For TiHgB2O6 (R-3), the biaxial strain in the (0001) plane was sought at which the volume per atom equalled 10.83 Å³ to within 0.01 Å³. All runs used PBE in CP2K 2026.2. Runs were restricted to -1.5, -0.75, 0, +0.75 and +1.5 %.

The starting point was +1.5 %. The result was 11.01 Å³. It was known that stretching a crystal usually gives it more volume. As the current value was too high, the search moved to 0 %, which gave 10.89 Å³. The last two runs, joined by a straight line, indicated about -0.75 %. At -0.75 %, the closest available, the result was 10.83 Å³. The tolerance was met, and the search ended here.